The question is this. Which of 9 films that contain rubidium has a minimum direct gap of 2.170 eV, within 0.100 eV? The minimum direct gap is calculated for one candidate at a time, with PBEsol in GPAW 26.7.0.

For each candidate, the mean nearest-neighbour distance has already been calculated. We collect these values here.

```
candidate        crystal structure                     film  mean nearest-neighbour distance (Å)
RbK5Cl6(010)                  C2/m                    6.7 Å                                 3.09
RbAuS(100)                       –  10 Å, Au at the surface                                 2.65
RbKZn2P2(11-20)                  –   8 Å, Rb at the surface                                 2.55
RbMo3Te3(0001)              P6_3/m                    9.1 Å                                 2.79
CsRbCl2(10-10)               P-3m1                    8.0 Å                                 3.20
RbBSe3(001)                 P2_1/c                   11.9 Å                                 2.31
RbLiSe(100)                 P4/nmm                   20.5 Å                                 2.85
RbGeCl3(100)                P2_1/m                    5.5 Å                                 2.51
RbK2Cl3(010)                  Immm                    9.5 Å                                 3.13
```

For films that contain rubidium, earlier results indicate that the mean nearest-neighbour distance and the minimum direct gap tend to rise together. This informs which candidate to try.

1. A first calculation, for RbK5Cl6(010), gives a minimum direct gap of 4.136 eV.
2. This is too high. The next candidate should have a smaller mean nearest-neighbour distance. We take RbMo3Te3(0001), with a mean nearest-neighbour distance of 2.79 Å. It gives 0.229 eV.
3. A straight line through the last two results puts the target at a mean nearest-neighbour distance of about 2.94 Å. Of the remaining candidates, RbLiSe(100) comes nearest, at 2.85 Å. It gives 2.224 eV.

The result matches the target of 2.170 eV. This crystal is the one sought.